For Y2SeO2 (P-3m1), the strain along [0001] under uniaxial stress giving an effective hole mass of 0.735 mₑ, within 0.005 mₑ, is located through LAK calculations in VASP 6.6.1. Only the following settings are available for runs: -2, -1, 0, +1 and +2 %.

Starting at −2 % gives 0.789 mₑ.

The first run already used a setting at the end of the range, and its value came out too high. That leaves only the settings on one side of it, so the next run uses 0 %. It gives 0.735 mₑ.

With this result inside the tolerance, the search ends. It took two runs.